## The in-plane stress of Sc3In2N5 (R-3m) as a function of biaxial strain in the (0001) plane: locating a target value

This protocol describes a search for the biaxial strain in the (0001) plane at which the in-plane stress of Sc3In2N5 (R-3m) equals 6.083 GPa within 1.000 GPa. All runs use PBEsol in VASP. The runs can only be carried out at the following settings: -3, -1.5, +1.5 and +3 %.

Run 1 is made at +3 %. Result: 12.090 GPa. Known from physics: more stretching needs more tensile stress. With the current value too high, the search moves to −1.5 % and obtains −7.141 GPa.

The last two runs, joined by a straight line, point to roughly +1.6 %. At +1.5 %, the nearest setting available, the result is 6.408 GPa. The target is reached within the tolerance after three runs, and the search is complete.